Crystals of three elements: looking for a chosen maximum zone-centre phonon frequency without LO shift

Which of 11 crystals of three elements has a maximum zone-centre phonon frequency without LO shift of 1013.4 cm⁻¹, within 30.0 cm⁻¹? We calculate the maximum zone-centre phonon frequency without LO shift one candidate at a time with PBE+D3 in SIESTA. Below is the volume per atom of each candidate, as found in earlier calculations.

| candidate | volume per atom (Å³) |
|---|---|
| In5AsP4 (I-4) | 26.82 |
| Mg4TeSe3 (P-43m) | 28.07 |
| Zn7Se2S5 (I-4m2) | 20.90 |
| HgCdSe2 (P3m1) | 28.53 |
| Mg3AsP (Pmm2) | 22.92 |
| Li4PH (I4_1/a) | 13.62 |
| Sb2TeSe2 (R-3m) | 29.53 |
| CsKF2 (P4/mmm) | 24.17 |
| Ca2AsCl (P3m1) | 29.76 |
| KMgH3 (cubic perovskite) | 12.97 |
| Bi2SeO2 (R-3m) | 20.72 |

For crystals of three elements, earlier calculations suggest that the volume per atom and the maximum zone-centre phonon frequency without LO shift tend to move in opposite directions: a larger volume per atom mostly means a lower maximum zone-centre phonon frequency without LO shift. That guides which candidate to try.

The search begins with KMgH3. Its maximum zone-centre phonon frequency without LO shift is 1179.8 cm⁻¹. Being too high, this points towards a larger volume per atom. The candidate Li4PH, with a volume per atom of 13.62 Å³, gives 1005.1 cm⁻¹. That fits the target of 1013.4 cm⁻¹, so this crystal is the answer.